## Searching crystals that contain iron for a specified volume per atom

Among 11 crystals that contain iron, one with a volume per atom of 10.98 Å³ to within 0.30 Å³ is sought. Candidates are calculated one after another, using MACE-MPA-0 in MACE 0.3.16.

The table below gives the known mean atomic mass of every candidate.

| candidate | structure | mean atomic mass (u) |
|---|---|---|
| MnFeCo5Pt | Pmmm | 75.1 |
| Fe3CoNi5Pt3 | Pmmm | 92.1 |
| FeNi2Re | Pmmm | 89.9 |
| Fe6NiPt | P4/mmm | 73.6 |
| MnFeNi6 | Cmmm | 57.9 |
| Sc2Hf4FeSb2 | Amm2 | 122.6 |
| RbScFeN2 | P-4m2 | 42.9 |
| FeNi | I4_1/amd | 57.3 |
| Cr2FeO4 | spinel | 32.0 |
| MnFeCo3Pd3 | P4mm | 75.9 |
| Mn3Ga2Fe3C2 | P-4m2 | 49.6 |

Among crystals that contain iron, a higher mean atomic mass has in earlier results mostly gone with a larger volume per atom, and the choice is made accordingly.

For the first candidate, MnFeCo3Pd3, the volume per atom comes out as 13.36 Å³. This is above the target, so a crystal with a lower mean atomic mass is taken next: MnFeNi6, with a mean atomic mass of 57.9 u. It gives 11.30 Å³. Joining the two latest results by a straight line gives a mean atomic mass of roughly 55.1 u for the target. Among those left, FeNi, with 57.3 u, lies nearest. Its result is 11.50 Å³. For FeNi, the result departs from the target instead of approaching it. This indicates that the mean atomic mass does not account for everything. The search continues nonetheless. Since the value exceeds the target, the search moves to a lower mean atomic mass and takes RbScFeN2 (42.9 u). Its result is 19.69 Å³. The result for RbScFeN2 moved away from the target, contrary to the rule of thumb, so the mean atomic mass alone does not determine the outcome. The search continues. As the result lies above the target, Cr2FeO4 is chosen next for its lower mean atomic mass of 32.0 u. It yields 11.14 Å³. The value is within the tolerance of the target, so this is the crystal that was looked for, and five runs were needed.